**Search over strain along [001] under uniaxial stress for the minimum direct gap of ZrO2 (Pca2_1)**

Calculations with PBE in CP2K were used to find the strain along [001] under uniaxial stress at which the minimum direct gap of ZrO2 (Pca2_1) came to 3.921 eV, to within 0.009 eV. The calculations used structures previously relaxed with PBEsol. Runs were available for -1.2, 0, +1.2 and +2.4 %, and only for these.

The search began at 0 %, which gave 4.050 eV.
The first value exceeded the target, and a second run at +1.2 % was needed to find the direction. It gave 3.991 eV.
From the last two runs, a linear estimate placed the target near +2.6 %. Since +2.4 % was the closest available setting, it was used, giving 3.916 eV.
With this the target of 3.921 eV was met within the tolerance, and the search stopped.